How to set the strain along [100] under uniaxial stress so that Na2CaIN (P4/mmm) reaches a chosen mean nearest-neighbour distance

To find the strain along [100] under uniaxial stress that brings the mean nearest-neighbour distance of Na2CaIN (P4/mmm) to 2.6113 Å (within 0.0010 Å), I ran a series of PET-OMat-S calculations with UPET 0.3.1. For this one, runs can be done at -3, -1.5, 0, +1.5 and +3 % and nowhere in between.

The first run, at 0 %, gives 2.6289 Å.

At this point the result is too high. The physics helps here: stretching a crystal usually moves its atoms apart. So -1.5 % is the sensible next step, and it returns 2.6201 Å.

The linear estimate through the last two runs is about -3.0 %. Running the nearest setting, -3 %, gives 2.6117 Å.

The result is within the tolerance around the target, which ends the search after three runs.

The table below lists every run from above in the order it was carried out.

```
strain (%)  mean nearest-neighbour distance (Å)
0                                        2.6289
-1.5                                     2.6201
-3                                       2.6117
```